Among 11 crystals of space group R3m that contain arsenic, a crystal is sought whose elastic constant C44 is 31.5 GPa, to within 1.0 GPa. For this purpose the elastic constant C44 is calculated candidate by candidate with PET-MAD-S 1.6 using UPET 0.3.1.

Earlier calculations provide the mean nearest-neighbour distance for every candidate. These values are collected in the following table.

| candidate | mean nearest-neighbour distance (Å) |
|---|---|
| Al4AsP2N | 2.21 |
| CdSiAs2 | 2.41 |
| ZrHf2AsC | 2.46 |
| Al2GaIn2As5 | 2.49 |
| Al3Ga2As5 | 2.46 |
| Al3Ga2SbAs4 | 2.47 |
| In5As2P2N | 2.46 |
| B5As2P2N | 1.88 |
| Ga5As2P2N | 2.26 |
| Al5As2P2N | 2.25 |
| Ga2SbAs | 2.51 |

In earlier results for crystals of space group R3m that contain arsenic, the elastic constant C44 mostly falls as the mean nearest-neighbour distance rises, a larger mean nearest-neighbour distance going with a lower elastic constant C44. This trend guides the selection.

The calculation is first performed for B5As2P2N, yielding an elastic constant C44 of 128.1 GPa. This result is too high, so a crystal with a larger mean nearest-neighbour distance is taken next: Ga2SbAs, with a mean nearest-neighbour distance of 2.51 Å. It gives 31.1 GPa. This crystal is therefore the one that was sought, and the search ends.